For LiZr2Hf (Pmm2), the question is which strain along [001] under uniaxial stress yields a transverse strain of 0.27 %, within 0.05 %. The answer is sought through PBEsol calculations performed with GPAW 26.7.0. The runs were restricted to -1.5, -0.75, +0.75 and +1.5 %, and no other settings can be evaluated.

The search begins at -1.5 %, which gives 0.49 %. At this stage the result is too high. It is known that a crystal that is stretched in one direction usually shrinks across it. The search therefore moves to -0.75 %, where the value is 0.24 %. This lies within the tolerance, and the search ends here. An interpolation between the runs places the exact value of 0.27 % at approximately -0.840 %.